This part looks for the thickness of a film with (10-10) faces that gives NiAs (NiAs type) a density of states near the Fermi level of 0.683 states/eV per atom, within 0.010 states/eV per atom. All runs use PBEsol in VASP 6.6.1. The settings we can compute are limited to 6.2, 9.4, 12.5 and 15.6 Å.

The first run, at 15.6 Å, gives 0.584 states/eV per atom. A first run at the outermost setting gave a value that was too low. The only way to go from there is toward the other end, so we tried 12.5 Å next and got 0.592 states/eV per atom. The direction was right, the distance too short. A run further along at 9.4 Å gives 0.684 states/eV per atom. That is within the tolerance, so the search stops here.